## Matching a wanted mean nearest-neighbour distance within crystals of space group P3m1

Which of 9 crystals of space group P3m1 has a mean nearest-neighbour distance of 2.755 Å, within 0.020 Å? The mean nearest-neighbour distance is calculated with PET-MAD-S 1.6 in UPET, one candidate at a time. The table below gives the known mean atomic mass of each candidate.

```
candidate,mean atomic mass (u)
Al2GaBi3,125.10
CdHgTeS,118.16
Al3B3Sb5P,62.76
MgCdTeS,74.09
AlBAsN,31.68
HgPbTeS,141.86
Al2InBi3,132.62
Cu6SeS5,51.71
Si4GeC,32.83
```

Among crystals of space group P3m1, earlier results link a higher mean atomic mass to a larger mean nearest-neighbour distance in most cases. This guides the search. The search begins with CdHgTeS, which gives a mean nearest-neighbour distance of 2.635 Å. Too low. The next candidate should have a higher mean atomic mass. Al2InBi3, at 132.62 u, gives 2.781 Å. By a straight line through the last two results, the target needs a mean atomic mass of about 130.04 u. We pick Al2GaBi3, whose mean atomic mass of 125.10 u is closest. It gives 2.756 Å. The crystal matches the target within the tolerance. The search ends.